# Which strain along [1-100] under uniaxial stress gives SiGe (P3m1) the wanted volume per atom

The aim is to find the strain along [1-100] under uniaxial stress at which SiGe (P3m1) has a volume per atom of 23.06 Å³, to within 0.01 Å³. Calculations use GFN1-xTB in tblite. Only the settings -1.5, -1, -0.5 and 0 % can be computed, and the search is restricted to them.

Starting from 0 %, the calculation returns 23.16 Å³. Setting -1 % is tried next and gives 23.06 Å³. The choice follows from the last result being too high, since stretching a crystal usually gives it more volume. The result is close enough to 23.06 Å³, and no further runs are needed.